The maximum zone-centre phonon frequency without LO shift of HfTiPb2O6 (Pmm2) is to be brought to 674.98 cm⁻¹, within 3.00 cm⁻¹, by choosing the biaxial strain in the (001) plane. PBE calculations in VASP are used. Calculations are available only at -1.6, -0.8, 0, +0.8 and +1.6 %.

At 0 %, the first result is 701.59 cm⁻¹. This lies above the target. To find the direction, a run at −0.8 % follows. It yields 714.32 cm⁻¹. The last two runs define a straight line. It meets the target at about +1.67 %. The next run is at +1.6 %, the nearest setting. The result is 674.10 cm⁻¹. This is within the tolerance, and the search ended.

The table below lists all runs described above, in the order in which they were made.

| strain (%) | max. phonon at Γ, no LO shift (cm⁻¹) |
|---|---|
| 0 | 701.59 |
| −0.8 | 714.32 |
| 1.6 | 674.10 |